The workflow calculates the shear modulus of 12 crystals of space group Pmc2_1, one at a time. It stops when a result lies within 3.0 GPa of 45.5 GPa. The calculations use PET-OMat-S in UPET 0.3.1. The table below gives the known volume per atom of each candidate. The values are taken from earlier calculations.

| candidate | volume per atom (Å³) |
|---|---|
| PdPtGe2 | 16.75 |
| ZrHfNb2N4 | 11.36 |
| MgZnSe2 | 25.30 |
| TiIrSi2 | 14.37 |
| HfVO4 | 18.62 |
| ZrTiSi2 | 16.45 |
| Al4FeOs | 13.66 |
| FePtB2 | 9.45 |
| V2SiGe | 13.92 |
| MgCuO2 | 12.00 |
| NiIrSi2 | 13.32 |
| CoPdGe2 | 14.82 |

The choice of candidates is guided by earlier results for crystals of space group Pmc2_1. In these, the shear modulus is mostly lower when the volume per atom is larger.

CoPdGe2 is calculated first. It gives 54.1 GPa.

The value exceeds the target. A crystal with a larger volume per atom is chosen next: ZrTiSi2, at 16.45 Å³. It gives 87.3 GPa.

For ZrTiSi2, the value went the wrong way. The volume per atom alone does not determine the result. The search goes on. Since the value is too high, the next crystal needs a larger volume per atom. HfVO4 has a volume per atom of 18.62 Å³. Its calculated value is 24.0 GPa.

A straight line through the last two results puts the target at a volume per atom of about 17.88 Å³. Among the remaining candidates, PdPtGe2 comes nearest, at 16.75 Å³. It gives 46.4 GPa.

This crystal is the one that was looked for. The search ends here.